Sought is the thickness of a film with (100) faces that brings the mean nearest-neighbour distance of YAl3N4 (C2/m) to 1.996 Å, to within 0.005 Å, as calculated with PBE in Quantum ESPRESSO. The setting must be one of 4.9, 9.9, 14.8 and 19.8 Å, as no other runs are possible.

The first run, at 9.9 Å, gives 1.962 Å. That is too low, and one run alone does not show which way to go, so a second run is made at 14.8 Å. It gives 1.985 Å. Right direction, too short a step: 19.8 Å is tried next and gives 1.997 Å. Since this lies within the tolerance of the target value, no further runs are needed.